A crystal with a density of 5.4 g/cm³, within 0.2 g/cm³, is sought among 12 crystals of three elements. One candidate at a time is calculated with PBE in GPAW. The candidates and their known mean atomic masses are listed below.

```
candidate,mean atomic mass (u)
TiTaC2 (P4/mmm),63.2
TiS6N2 (Fdd2),29.8
GeSn3O8 (Pmmm),46.4
ScIn3N4 (Pm-3m),55.7
CaPb3Se4 (Pm-3m),122.2
LaOs3Sn2 (P6/mmm),157.8
GaInSb2 (R-3m),107.0
BaZrS3 (Pnma),64.9
Cr2AlC (P6_3/mmc),35.7
TiTaC (R3m),80.3
HfTiGe2 (Pmma),92.9
NiCuSn2 (P-6m2),89.9
```

For crystals of three elements, earlier results link the mean atomic mass to the density. Those with a higher mean atomic mass mostly have a higher density. The search makes use of this trend.

The search starts with GaInSb2, which gives 6.7 g/cm³. Since the value is too high, NiCuSn2 is taken next for its lower mean atomic mass of 89.9 u. The result is 8.2 g/cm³. Contrary to the expected trend, NiCuSn2 lies further from the target. The mean atomic mass alone does not decide the outcome. Since the value is too high, ScIn3N4 is taken next for its lower mean atomic mass of 55.7 u. The result is 7.3 g/cm³. This result is too high, so the next candidate should have a lower mean atomic mass. It is TiS6N2, with a mean atomic mass of 29.8 u, and gives 1.6 g/cm³. A linear estimate gives a mean atomic mass of about 47.1 u. Among the remaining candidates, GeSn3O8 comes closest at 46.4 u. It gives 6.5 g/cm³. A straight line through the last two results puts the target at a mean atomic mass of about 42.7 u. Of the remaining candidates, Cr2AlC comes nearest, with 35.7 u. It gives 5.3 g/cm³. This crystal is the one that was sought. Its value matches the target of 5.4 g/cm³ within the tolerance.